Which of 10 crystals that contain cobalt has a density of states near the Fermi level of 0.812 states/eV per atom, to within 0.030 states/eV per atom? We calculate the density of states near the Fermi level one candidate at a time with PW91 in GPAW. The table below lists the mean nearest-neighbour distance of each candidate, taken from earlier calculations.

```
candidate           mean nearest-neighbour distance (Å)
CoSi2 (fluorite)                                   2.33
CoGe (CsCl type)                                   2.54
HfCo (CsCl type)                                   2.74
TiCo (CsCl type)                                   2.58
TiAl2Co (Heusler)                                  2.63
CoNiRuSi6 (P3m1)                                   2.34
TiTaCo6 (P-6m2)                                    2.48
CoPt (CsCl type)                                   2.61
LiAl2Co (Heusler)                                  2.54
FeCo3 (Cu3Au type)                                 2.51
```

Earlier work on crystals that contain cobalt shows that their densities of states near the Fermi level mostly grow with their mean nearest-neighbour distances, so the mean nearest-neighbour distance of a candidate is a fair guide to its density of states near the Fermi level.

Our first choice is CoPt, with a result of 1.645 states/eV per atom. This is too high, so we go to a crystal with a smaller mean nearest-neighbour distance: CoSi2, whose mean nearest-neighbour distance is 2.33 Å. It gives 0.353 states/eV per atom. Too low, so we pick a larger mean nearest-neighbour distance. For TiTaCo6, with 2.48 Å, we get 1.180 states/eV per atom. Too high, so we pick a smaller mean nearest-neighbour distance. For CoNiRuSi6, with 2.34 Å, we get 0.381 states/eV per atom. The search ends here without a match. Going by the results so far and the rule that guided the search, the crystal we want should have a mean nearest-neighbour distance between 2.34 Å and 2.48 Å, but none of the candidates we have not yet tried falls in that range. The closest result was that of TiTaCo6, at 1.180 states/eV per atom.